Using VASP 6.6.1 with PBE, runs at several values of the pressure are made until the minimum optical phonon frequency of NaIO4 (I4_1/a) is within 1 cm⁻¹ of 93 cm⁻¹. Runs are available only at the following settings: 0, 3, 6 and 12 GPa.

The first run, at 0 GPa, gives 83 cm⁻¹.

Since the first value, taken at one end of the available settings, was too low, the remaining candidates all lie on a single side. Next comes 6 GPa, and it gives 97 cm⁻¹.

From a straight line through the two latest results, the target should be reached at roughly 4.3 GPa. At 3 GPa, the nearest setting available, the result is 93 cm⁻¹.

The result lies within the tolerance, and the search is finished.

All runs from this section are collected below, in the order in which they were made.

```
pressure (GPa),min. optical phonon at Γ (cm⁻¹)
0,83
6,97
3,93
```